**Targeting a given electron affinity within films with (010) faces**

Target: an electron affinity of 4.0 eV within 0.1 eV, among 11 films with (010) faces. Each candidate was calculated individually with PBE using Quantum ESPRESSO 7.5.

Values of the band gap from earlier calculations are collected below for all candidates.

| candidate | crystal structure | film | band gap (eV) |
|---|---|---|---|
| Ge2TeS(010) | Cm | 12.1 Å | 0.93 |
| ZrSiC2(010) | Pmc2_1 | 6.2 Å | 0.28 |
| Al4GaAsP4(010) | Cm | 3.9 Å | 2.12 |
| BaPSe3(010) | P2_1/c | 8.1 Å | 0.15 |
| Hg3TeSe2(010) | Imm2 | 6.8 Å | 0.49 |
| LuTaO4(010) | Pc | 10.2 Å | 4.71 |
| Li2ZrO3(010) | C2/c | 4.5 Å | 1.82 |
| BaCa2F6(010) | Immm | 11.7 Å | 5.19 |
| MgSiAs2(010) | Pna2_1 | 8.4 Å | 1.30 |
| ZrHfO4(010) | Pmmn | 3.6 Å | 3.72 |
| SnPbTeS(010) | Cm | 8.8 Å | 0.98 |

Among films with (010) faces, a larger band gap has mostly gone with a smaller electron affinity in earlier results, and the selection was made accordingly.

Starting with Al4GaAsP4(010), the electron affinity comes out as 3.7 eV.

Too low. Moving to a smaller band gap, the next candidate is MgSiAs2(010) (1.30 eV), which yields 4.0 eV.

The result matches the target of 4.0 eV within the tolerance, so this is the crystal sought.